# The biaxial strain in the (001) plane at which Ta3N5 (Imm2) attains a prescribed density

At which biaxial strain in the (001) plane does Ta3N5 (Imm2) reach a density of 10.5 g/cm³, within 0.1 g/cm³? This is answered with r2SCAN calculations in VASP. Only the settings -3, -1.5, 0, +1.5 and +3 % are available for calculation.

The first run, at 0 %, gives 11.0 g/cm³. The last result was too high. The relevant physical fact is that stretching a crystal usually lowers its density. Accordingly, +1.5 % was chosen next. This run gave 10.8 g/cm³. A linear estimate from the last two runs places the target near +3.8 %. The run at +3 %, the nearest available setting, gives 10.5 g/cm³. The target is met within the tolerance. The search ends with this run.